**Setting the share of S replaced by Se for a target ionisation energy in SnS2 (single layer)**

For SnS2 (single layer), the goal is an ionisation energy of 7.337 eV, with a tolerance of 0.040 eV. The setting to vary is the share of S replaced by Se, and each run is an HSE06@PBE calculation in GPAW 26.7.0. Before these calculations, the crystal structures were relaxed with r2SCAN. The available runs cover 0, 50, 75 and 100 % and nothing in between.

The first run, at 100 %, gives 6.483 eV.

With the first run at an extreme setting already falling short, the search can move in one direction only. It continues with 50 % and obtains 6.656 eV.

The value moved toward the target without reaching it. Going further on, to 0 %, gives 7.360 eV.

The value meets the target of 7.337 eV within the tolerance. The search is complete after three runs.

Between the runs, interpolation puts the exact value of 7.337 eV at about 1.6 %.